### Searching point defects in crystals that contain sulfur for a crystal with a wanted change in volume per atom

Among 13 point defects in crystals that contain sulfur, we look for a change in volume per atom of −1.47 %, allowing 0.20 %. Candidates are calculated one after another with PBE+D3(BJ) in VASP.

The table below lists the distance to the site's neighbours for every candidate, taken from earlier calculations.

```
candidate   crystal structure                      defect  mean distance to neighbours (Å)
V2TeSeS2                 P3m1                    12.5% Sc                            2.708
Mo2SeS3                 P-3m1   P-doped, cell of 36 atoms                            2.408
HfReSe2S2               P-6m2  Br-doped, cell of 24 atoms                            2.720
TaS2                     R-3m  Cl-doped, cell of 24 atoms                            2.606
NbSeS                     R3m                     8.33% P                            2.447
WMoS4                    Pmma  Re-doped, cell of 24 atoms                            2.399
WMoSe2S2                 P3m1  Bi-doped, cell of 36 atoms                            2.886
TiPt2Se4S2               P3m1                    6.25% As                            2.500
TiWTe2S2                P-6m2                    12.5% Cl                            2.420
WMoSe3S                Pmn2_1                     8.33% P                            2.419
VW3S8                   P-6m2                    11.1% Bi                            2.687
WMoTeS3                  P3m1   N-doped, cell of 24 atoms                            2.033
VWS4                    P-6m2                    6.25% As                            2.503
```

Since earlier results for point defects in crystals that contain sulfur mostly pair a larger distance to the site's neighbours with a larger change in volume per atom, we choose candidates accordingly.

The first result, for VWS4 with 6.25% As, is 0.20 %. The value is above the target. The next candidate should have a smaller distance to the site's neighbours. Re-doped WMoS4 has 2.399 Å, and it gives −0.41 %. To bring the value down, the search moves to a smaller distance to the site's neighbours and takes N-doped WMoTeS3 (2.033 Å), which gives −1.51 %. This crystal fits the search, and no further candidates need to be checked.